Using VASP 6.6.1 with PBE, we go through 8 crystals that contain tellurium, one at a time, to find a volume per atom of 32.5 Å³ within 0.7 Å³. For every candidate, the mean atomic mass is already known and listed here.

```
candidate  structure  mean atomic mass (u)
PtTe2         P6/mmm                150.09
Si3Sb2Te        P3m1                 75.90
NbTlTe4       I4/mmm                134.61
Zn2BeTeS2     P6/mmm                 55.25
PdTeSe2O      P4/mmm                 81.59
Ga2Te2S         P4mm                 85.34
Bi2Te       P4_2/nmc                181.85
BeCd3Te4      Pmn2_1                107.08
```

Among crystals that contain tellurium, a higher mean atomic mass has mostly gone with a larger volume per atom in earlier results, which helps us decide what to try.

First up is Zn2BeTeS2. Its volume per atom is 17.6 Å³. The value falls short, so we look for a higher mean atomic mass. NbTlTe4 has 134.61 u and gives 36.7 Å³. Linear estimate from the last two results: a mean atomic mass of about 117.16 u. The nearest remaining candidate is BeCd3Te4, with 107.08 u, and it gives 32.2 Å³. This crystal is the one we were looking for, and the search stops here.